We sought the biaxial strain in the (001) plane at which the strain normal to the plane of SiO2 (C2) reached -0.74 % to within 0.10 %, using CHGNet 0.3.0+D3(BJ) calculations in the chgnet package. Runs were possible only at -2, -1, +1 and +2 %.

At -2 %, the first result was 1.50 %. The result so far was too high. It is known that a crystal that is stretched in a plane usually gets thinner across it, so +1 % was chosen next and gave -0.71 %. The run at +1 % gave -0.71 %, which met the target of -0.74 %, after two runs.